Selecting from crystals that contain chlorine by effective electron mass

Which of the 8 crystals that contain chlorine reaches an effective electron mass of 0.45 mₑ, within 0.03 mₑ, follows from calculations with WC in SIESTA 5.4.2, run for one candidate at a time.

Each candidate already has a calculated band gap from earlier work, listed here:

```json
[
  {"candidate": "Cs2PtCl6", "structure": "Fm-3m", "band gap (eV)": 1.82},
  {"candidate": "Na2SnCl6", "structure": "Fm-3m", "band gap (eV)": 1.79},
  {"candidate": "CaClF", "structure": "P4/nmm", "band gap (eV)": 5.71},
  {"candidate": "Rb2SnCl6", "structure": "Fm-3m", "band gap (eV)": 2.01},
  {"candidate": "CsClO3", "structure": "R3m", "band gap (eV)": 4.73},
  {"candidate": "Rb2LiLuCl6", "structure": "R-3m", "band gap (eV)": 5.07},
  {"candidate": "Ag2PtCl6", "structure": "Fm-3m", "band gap (eV)": 1.07},
  {"candidate": "K2SnCl6", "structure": "Fm-3m", "band gap (eV)": 1.92}
]
```

For crystals that contain chlorine, earlier results link a larger band gap to a larger effective electron mass in most cases. The choice of the next candidate follows this trend. A calculation for CaClF, the first candidate, gives an effective electron mass of 0.70 mₑ. Too high. A candidate with a smaller band gap follows, namely Rb2LiLuCl6 at 5.07 eV, and yields 1.05 mₑ. Rb2LiLuCl6 moves the result away from the target, which shows that the band gap alone does not decide the outcome. Since the value lies above the target, the search picks K2SnCl6, whose band gap of 1.92 eV is smaller. It gives 0.41 mₑ. By a linear estimate, the target corresponds to a band gap of about 2.12 eV. Of the candidates left, Rb2SnCl6 with 2.01 eV comes closest and returns 0.44 mₑ. This matches the target of 0.45 mₑ, and the search ends after four runs.